Using LDA in GPAW, we look for a crystal with a band gap of 3.26 eV, within 0.30 eV, among 11 crystals that contain fluorine. The candidates are calculated one by one. We start from the formation energy of each candidate, which earlier calculations provide. The values are collected below.

```
candidate,structure,formation energy (eV/atom)
LiF,rock salt,-3.1305
NaGaF4,R-3m,-2.7813
LiF,CsCl type,-2.8575
CsPbBr2F,P4/mmm,-1.8857
BaCdSbF,P4/nmm,-1.8975
ZrTiCl2F2,P-3m1,-2.0950
Ag2ClF,P4/mmm,-0.6987
CaZnSbF,P4/nmm,-1.8241
CsInF3,Fm-3m,-2.6634
LuOF,R-3m,-4.1170
GaTlF4,I-4m2,-2.3259
```

For crystals that contain fluorine, a higher formation energy mostly goes with a smaller band gap, according to earlier results. This helps us decide which candidate to try.

The first candidate is ZrTiCl2F2, and its band gap comes out as 0.00 eV. The result is below the target. We therefore pick a crystal with a lower formation energy, LiF (CsCl type) (−2.8575 eV/atom), and get 8.06 eV. The last two results, joined by a straight line, point to a formation energy of about −2.4034 eV/atom. Among those left, GaTlF4 is closest at −2.3259 eV/atom. It gives 3.28 eV. We are within the tolerance now, so the search stops here with this crystal after three runs.